Finding the biaxial strain in the (001) plane that gives ScN (rock salt) a target volume per atom

I searched for the biaxial strain in the (001) plane at which the volume per atom of ScN (rock salt) comes to 11.967 Å³, with a tolerance of 0.040 Å³, running PBE in Quantum ESPRESSO. My runs are limited to 0, +1.2, +2.4 and +3.6 %, with nothing in between.

I started at +3.6 % and got 12.087 Å³.

At this point the value is too high. Since stretching a crystal usually gives it more volume, I moved to +1.2 %, which gave 11.669 Å³.

A straight line through the last two runs reaches the target at about +2.9 %. The nearest setting I can use is +2.4 %, which gives 11.876 Å³.

The target of 11.967 Å³ lies between the results for +2.4 % and +3.6 %, which are neighbouring settings, but neither result is within the tolerance. The closer one is +2.4 %, with 11.876 Å³. A straight line between the two results reaches the target at about +2.9 %.